**Locating the thickness of a film with (100) faces at which TiSi (Pnma) attains a prescribed mean nearest-neighbour distance**

The question here is at which thickness of a film with (100) faces the mean nearest-neighbour distance of TiSi (Pnma) reaches 2.468 Å, within 0.001 Å, and calculations with PBE in VASP are used to answer it. Only the settings 6.5, 9.8, 13.1 and 16.3 Å are open to calculation, which means that the value in question has to be located within this fixed set.

A first calculation at 16.3 Å yields 2.472 Å. The search began at an end of the available settings, where the result proved too high. With every remaining option on the opposite side, the natural next step was 9.8 Å, and it produced 2.462 Å. The target thus lies between the results at 9.8 Å and 16.3 Å, so the next run is made at 13.1 Å, between the two. It gives 2.468 Å. This lies within the tolerance, and the search ends here.